## Share of I replaced by Br required for a target density in CuI (zinc blende)

The question here is at which share of I replaced by Br the density of CuI (zinc blende) reaches 6.005 g/cm³, within 0.020 g/cm³. Calculations with PBEsol in Quantum ESPRESSO 7.5 are used to answer it. The available settings are limited to 0, 25, 50, 75 and 100 %, and no runs are possible between or beyond them.

Starting at 75 %, the calculation gives 5.621 g/cm³. The result is too low. To see which way to move, a second run is made at 100 %, giving 5.463 g/cm³. The straight line through the last two points crosses the target at about 14 %. Running at 25 %, the closest available setting, gives 5.937 g/cm³. The result moved toward the target but did not reach it. Continuing in the same direction, the run at 0 % gives 6.058 g/cm³. No available setting meets the tolerance. The target of 6.005 g/cm³ lies between the results for the neighbouring settings 0 % and 25 %, but neither result is close enough. The nearer one is 0 %, at 6.058 g/cm³. A straight line between the two results reaches 6.005 g/cm³ at about 11 %.